### Determination of the biaxial strain in the (001) plane at which Ag5I2Cl3 (Immm) attains a target band gap

The question addressed was at which biaxial strain in the (001) plane the band gap of Ag5I2Cl3 (Immm) attains 0.967 eV, within 0.006 eV. It was answered by PBE calculations performed with SIESTA. All structures had been relaxed previously, using PBEsol. Calculations can be performed only at the following settings: 0, +1, +2 and +3 %.

The first run, at +3 %, gave 0.921 eV. A value below the target was obtained in the first run, which used a setting at one end of the range. The search is therefore continued on the one remaining side, with +1 %. The result is 1.011 eV. According to a straight line through the last two runs, the target lies at about +2.0 %. The closest setting available, +2 %, gave 0.968 eV. The target of 0.967 eV is thus met within the tolerance, and the search is ended after three runs.